We ask what biaxial strain in the (0001) plane brings the minimum direct gap of SiGe (P3m1) to 1.19 eV, allowing a deviation of 0.02 eV. The answer is sought through calculations with PBE in PySCF. The crystal structures used here had been relaxed beforehand with PBEsol. It should be kept in mind that the available settings are restricted to -0.75, 0, +0.75 and +1.5 %, and no calculation can be performed between or beyond them.

At 0 %, the starting point, the result is 1.08 eV.

This is too low, and since a single run does not show which way to go, a second run is made at +0.75 %. It gives 0.92 eV.

A straight line through the last two runs reaches the target at about −0.52 %. The nearest available setting is −0.75 %, which gives 1.20 eV.

This lies within the tolerance, and the search ends here.